We want to find the strain along [010] under uniaxial stress at which SnSeS (C2/m) has a volume per atom of 23.19 Å³, within 0.01 Å³. To find it, we use calculations with LDA, carried out in VASP 6.6.1. Calculations are available only at the following settings: -2, -1, 0, +1 and +2 %.

We start at 0 % and obtain 23.34 Å³. The value so far is too high. Since stretching a crystal usually gives it more volume, the next setting should lie on the side this indicates, so we try -2 %. It gives 23.19 Å³. This lies close enough to the target, and we stop here.